The aim is to find the strain along [0001] under uniaxial stress at which the volume per atom of Ga2NiO4 (R3m) reaches 10.65 Å³, within 0.01 Å³. This is determined by calculations with PBE in VASP. The set of admissible settings is restricted to 0, +0.75, +1.5 and +2.25 %.

At +1.5 %, the starting point, the calculation returns 10.68 Å³.

At this stage the result is too high. It is known that stretching a crystal usually gives it more volume. The search therefore moves to +0.75 %, where the calculated value is 10.65 Å³.

The result matches the target within the tolerance, and the workflow stops after two runs.